## Screening crystals of space group Pm-3m that contain carbon by elastic constant C12

The goal is an elastic constant C12 of 44 GPa, within 4 GPa. The candidates are 16 crystals of space group Pm-3m that contain carbon. We calculate them one after the other with PBEsol, using VASP 6.6.1.

Earlier calculations provide one more number per candidate, the volume per atom. See the table.

```
candidate	volume per atom (Å³)
La3InC	27.6
Sc3TlC	18.3
Sc3AlC	17.9
Mg3GaC	16.7
Y3SnC	22.6
Hf4C3N	12.0
Lu3TlC	21.0
Fe3SnC	10.9
ZrV3C4	9.8
AlFe3C	10.2
Sc3ZnC	17.8
TaV3C4	9.4
ZnFe3C	10.4
Nb4CN3	10.6
Y3TlC	23.0
Ta3InC	16.0
```

This rule holds for crystals of space group Pm-3m that contain carbon in earlier results: if the volume per atom is larger, the elastic constant C12 is mostly lower. It guides the search. Candidate 1 is Hf4C3N. We get an elastic constant C12 of 109 GPa. The result is too high, so we go to a larger volume per atom. The next candidate is Sc3TlC (volume per atom 18.3 Å³). We get 42 GPa. The search ends here, after two runs. This is the crystal we looked for.